Target: an interlayer binding energy of 0.2938 J/m², within 0.0200 J/m², among 12 sheets that contain tellurium. Calculations are MACE-MPA-0+D3(BJ) in MACE, one candidate per run.

The layer spacing for every candidate is known from previous runs. Here they are:

| candidate | form | layer spacing (Å) |
|---|---|---|
| MoTeSe | parallel, Te over Se | 7.41 |
| BiSbTe2S | parallel, Te over Sb | 10.07 |
| WTeSe | turned 180°, Se over a hollow | 6.57 |
| Ga2TeSe | turned 180°, Te over Ga | 8.14 |
| BiSbTe3 | parallel, Te over Te | 11.28 |
| Sb2Te2Se | turned 180°, Te over Se | 10.83 |
| GaInTeSe | turned 180°, Te over a hollow | 8.26 |
| ScSbTeSe2 | turned 180°, Te over Se | 10.50 |
| BiSbTeSe2 | turned 180°, Se over Se | 10.63 |
| MoTeS | turned 180°, S over Te | 7.04 |
| HgPbTe2 | turned 180°, Te over Te | 9.05 |
| WTeS | turned 180°, S over a hollow | 6.43 |

From what I have seen before for sheets that contain tellurium, the interlayer binding energy tends to fall as the layer spacing rises. I pick candidates on that basis.

Starting with MoTeSe, I get an interlayer binding energy of 0.3328 J/m². To bring the value down I chose Ga2TeSe, whose layer spacing of 8.14 Å is larger. Its result is 0.3390 J/m². The rule of thumb fails for Ga2TeSe: the result moved away from the target. There is more to it than the layer spacing. To bring the value down I chose GaInTeSe, whose layer spacing of 8.26 Å is larger. Its result is 0.2812 J/m². Close enough to 0.2938 J/m². This is the one.